We want the pressure at which the density of SnP3 (R-3m) reaches 4.268 g/cm³, within 0.030 g/cm³, and we find it with PBE calculations in the unnamed code. Here the calculations cover 0, 2, 4 and 8 GPa and no other settings.

At 0 GPa, our first calculation gives 4.061 g/cm³. Right now we are too low. Here the physics helps: pressure raises the density. That points us to 2 GPa, which gives 4.254 g/cm³. We now hit 4.268 g/cm³ within the tolerance, which finishes the search after two runs.